### Adjusting pressure to reach a target band gap in MnTl4SnF12 (R-3m)

Calculations at the PBEsol level in GPAW 26.7.0 are used here to find at which pressure the band gap of MnTl4SnF12 (R-3m) equals 1.950 eV, within 0.040 eV. The available settings are 0, 2, 4, 6 and 8 GPa, and runs at settings in between are not possible.

At 0 GPa, the first result is 2.160 eV. Starting from an end setting gave a result that is too high. The search therefore proceeds in the one direction left open, to 2 GPa, where the result is 1.936 eV. Here the result falls within the tolerance around the target 1.950 eV, and the search ends. Exactly 1.950 eV would correspond to about 1.88 GPa, interpolated between the runs.